Out of 9 crystals that contain cadmium, I want one whose formation energy comes to -1.42 eV/atom within 0.05 eV/atom. The calculations use PBEsol in the unnamed plane-wave code, and I do them for one candidate at a time. I collected the mean nearest-neighbour distance of the candidates from earlier calculations in the following table.

| candidate | structure | mean nearest-neighbour distance (Å) |
|---|---|---|
| Cd3BrCl3F2 | Fmm2 | 2.3481 |
| Zn2CdSe2S | P3m1 | 2.4083 |
| CdPtTeSe | P4/mmm | 2.7642 |
| MnCd3Te4 | Pmm2 | 2.7399 |
| SrCd2AsP | P4mm | 2.7065 |
| CdSnTe2 | R-3m | 3.0450 |
| CaCdAsH | P4/mmm | 2.4316 |
| ZnCdSnO4 | Pmc2_1 | 2.0577 |
| MgZn2Cd2O5 | Cm | 2.0084 |

For crystals that contain cadmium, earlier results link a larger mean nearest-neighbour distance to a higher formation energy in most cases. That guided which candidate I took. The first calculation, for Zn2CdSe2S, gives a formation energy of -0.66 eV/atom. That is too high, so the next candidate should have a smaller mean nearest-neighbour distance. I chose MgZn2Cd2O5, whose mean nearest-neighbour distance is 2.0084 Å. It gives -1.50 eV/atom. Linear estimate from the last two results: a mean nearest-neighbour distance of about 2.0465 Å. Nearest remaining candidate: ZnCdSnO4, with 2.0577 Å. Result: -1.43 eV/atom. That matches the target of -1.42 eV/atom, and the search ends after three runs.